**Search among films with (10-10) faces for a crystal with a given surface energy**

We search 8 films with (10-10) faces for a surface energy of 0.853 J/m², within 0.100 J/m², with one SevenNet-l3i5 calculation in SevenNet per candidate. The table lists the mean nearest-neighbour distance of each candidate from previous calculations.

| candidate | crystal structure | film | mean nearest-neighbour distance (Å) |
|---|---|---|---|
| Hf2TaC3(10-10) | P-3m1 | 8.3 Å | 2.165 |
| Ag2Pd7(10-10) | P-31m | 8.3 Å | 2.705 |
| ZrHfC2(10-10) | R-3m | 5.7 Å | 2.148 |
| Ru(10-10) | hcp | 11.6 Å | 2.662 |
| In3Ni2(10-10) | P-3m1 | 3.8 Å | 2.595 |
| Sc2CO(10-10) | R-3m | 5.6 Å | 2.088 |
| BaAu5(10-10) | P6/mmm | 12.0 Å | 2.874 |
| Si5SnC6(10-10) | P31m | 9.5 Å | 1.861 |

Previous results for films with (10-10) faces link a larger mean nearest-neighbour distance mostly to a lower surface energy, and the choice is based on this.

1. Sc2CO(10-10) comes first and gives 2.377 J/m².
2. A larger mean nearest-neighbour distance should lower the result, so In3Ni2(10-10) (2.595 Å) is calculated next, giving 0.887 J/m².

The search therefore ends here, with this crystal as the one sought.